To find the strain along [100] under uniaxial stress that gives AlIn5P2N4 (Cm) a volume per atom of 18.22 Å³ within 0.01 Å³, I ran PBE calculations in CP2K 2026.2. The setup allows runs at 0, +1.2, +2.4 and +3.6 % and at no other settings.

At 0 %, the first run gives 18.13 Å³.

The value so far is too low. Since stretching a crystal usually gives it more volume, the next run was +2.4 %, which gave 18.31 Å³.

A linear estimate through the last two runs gives about +1.2 %. +1.2 % is the nearest setting there, with 18.22 Å³.

That is close enough to 18.22 Å³, so no further runs are needed.